This page tracks a search through 9 crystals that contain oxygen for a minimum direct gap of 2.60 eV within 0.10 eV, with each candidate calculated separately in VASP 6.6.1 at the PBE+U level. Before these calculations, all structures were relaxed with LDA. The mean atomic mass is already known for every candidate and is listed below.

```
candidate               mean atomic mass (u)
ZnO (wurtzite)                          40.7
Li8TiO6 (P6_3cm)                        13.3
Li8GeO6 (P6_3cm)                        14.9
SrCaTi4Pb2O12 (I4/mmm)                  46.3
Sc2TiGeO6 (R3)                          30.6
Li8SnO6 (P6_3cm)                        18.0
SrCaTi4Sn2O12 (I4/mmm)                  37.4
Ba2SrCaTi4O12 (I4/mmm)                  39.3
Li8SiO6 (P6_3cm)                        12.0
```

Since earlier results for crystals that contain oxygen show that those with a higher mean atomic mass mostly have a smaller minimum direct gap, we let the mean atomic mass guide which candidate comes next.

The first candidate is SrCaTi4Sn2O12, and its minimum direct gap comes out as 1.84 eV. Below target. The next choice is Sc2TiGeO6, with a lower mean atomic mass of 30.6 u. Its result is 1.98 eV. Below target. A candidate with a lower mean atomic mass is taken: Li8SnO6, mean atomic mass = 18.0 u, giving 2.60 eV. That matches the target of 2.60 eV closely enough, and this crystal is the one the search was after.